# The band gap of AlB2PN2 (I-4m2) as a function of biaxial strain in the (001) plane

Our task is to find the biaxial strain in the (001) plane that brings the band gap of AlB2PN2 (I-4m2) to 2.00 eV, within 0.01 eV. Each trial is a calculation with HSE06@PBE, run in GPAW 26.7.0. A different method, PBEsol, was used to relax the structures first. Runs can only be made at -2.4, -1.2, 0, +1.2 and +2.4 %.

Our first run is at 0 %. It yields 1.91 eV.

We are below the target so far. To learn which way to go, we calculate at -2.4 % as well, which gives 1.83 eV.

The last two runs define a straight line. It meets the target at about +2.7 %, so we take the nearest setting, +2.4 %. The result is 2.00 eV.

That is close enough to 2.00 eV, and we can stop here.